The task is to find the pressure at which the band gap of KLaSn2O6 (P4/mmm) reaches 1.396 eV, within 0.040 eV. We answer this with PW91 calculations in GPAW. Before running these calculations, we relaxed all structures with PBE. Runs can only be done at the following settings: 0, 2.5, 5, 7.5 and 10 GPa.

We start at 0 GPa and get 1.179 eV.

The first run, at the outermost setting, gave a value that is too low. With that, the search can only move in one direction. Next comes 2.5 GPa, with a result of 1.371 eV. That is close enough to 1.396 eV, and the search ends after two runs.